We're looking among 10 single layers for one with an electron affinity of 3.94 eV, to within 0.10 eV. We work through them one by one, using LDA in ABINIT. The geometries come from an earlier relaxation with r2SCAN+D3(BJ). Let's start from what we have: the band gap of every candidate, known from earlier calculations.

| candidate | band gap (eV) |
|---|---|
| GaSe | 1.894 |
| SiS2 | 1.531 |
| PbI2 | 2.387 |
| Mg2H2O3 | 2.733 |
| ZrS2 | 1.087 |
| SnS2 | 1.442 |
| W3MoS8 | 1.764 |
| MgCl2 | 5.881 |
| WSeS | 1.688 |
| InSe | 1.437 |

Earlier results for single layers show that those with a larger band gap mostly have a smaller electron affinity. We can use that to guide the choice.

Our first calculation is for ZrS2, and it gives 5.53 eV. Too high. Next is Mg2H2O3, whose band gap is larger at 2.733 eV, and it gives 1.19 eV. A linear estimate from the last two runs points to a band gap of around 1.690 eV. So next is WSeS, at 1.688 eV, and the result is 3.95 eV. This one meets the target of 3.94 eV within the tolerance, which makes it the crystal we were after.